This search fixes the biaxial strain in the (010) plane for which Si6Ge3Sn7 (Pm) reaches a density of 4.692 g/cm³, give or take 0.010 g/cm³. Calculations: PET-MAD-S 1.6, UPET 0.3.1. We can run the calculations only at -1.5, 0, +1.5 and +3 %.

We begin with -1.5 %, which yields 4.786 g/cm³.
We know that stretching a crystal usually lowers its density. With the value too high, the next setting is +1.5 %, and it returns 4.611 g/cm³.
The linear estimate from the last two runs points to +0.1 %. We run at 0 %, the closest setting we have, and get 4.697 g/cm³.
That lies close enough to 4.692 g/cm³, and the search ends after three runs.